### Finding the biaxial strain in the (001) plane that gives Na2GeO3 (Cmc2_1) a chosen density

I tried to determine the biaxial strain in the (001) plane at which Na2GeO3 (Cmc2_1) reaches a density of 3.172 g/cm³, allowing a deviation of 0.004 g/cm³. All runs were done with SevenNet-l3i5 in SevenNet 0.13.0. The settings available to me were 0, +0.75, +1.5 and +2.25 %, and no others.

I began with a run at 0 %, which gave 3.199 g/cm³. Because stretching a crystal usually lowers its density, and my value was too high, I tried +1.5 % next and obtained 3.143 g/cm³. A straight line through the last two runs reaches the target at about +0.72 %. The nearest setting I could use was +0.75 %, and it gave 3.171 g/cm³. That is close enough to the target of 3.172 g/cm³, and the search ended after three runs.